Among 9 crystals of three elements, one is sought whose density is 4.681 g/cm³ within 0.090 g/cm³. Calculations with AM05+U in VASP 6.6.1 are run on one candidate after another.

The mean atomic mass of every candidate is already known and listed below.

\begin{tabular}{lrr}
\hline
candidate & structure & mean atomic mass (u) \\
\hline
Zn2CdSe3 & P3m1 & 80.01 \\
SrTiO3 & cubic perovskite & 36.70 \\
GdYN2 & P-6m2 & 68.54 \\
YNiSb & half-Heusler & 89.79 \\
ZnSnO3 & Amm2 & 46.42 \\
Sr3PbO4 & Pm-3m & 66.76 \\
BaSr3O4 & Pm-3m & 58.02 \\
ZnGeO3 & Amm2 & 37.20 \\
ZnSiO3 & Amm2 & 28.29 \\
\hline
\end{tabular}

Among crystals of three elements, a higher mean atomic mass has mostly gone with a higher density in earlier results. That guides the choice here. Candidate one is ZnGeO3, which gives 4.347 g/cm³. Since the result is too low, we turn to BaSr3O4, which has a higher mean atomic mass (58.02 u). It gives 5.312 g/cm³. The linear estimate is a mean atomic mass of about 44.41 u. ZnSnO3, whose mean atomic mass is 46.42 u, comes nearest and gives 4.698 g/cm³. That fits the target of 4.681 g/cm³. The crystal is found after three runs.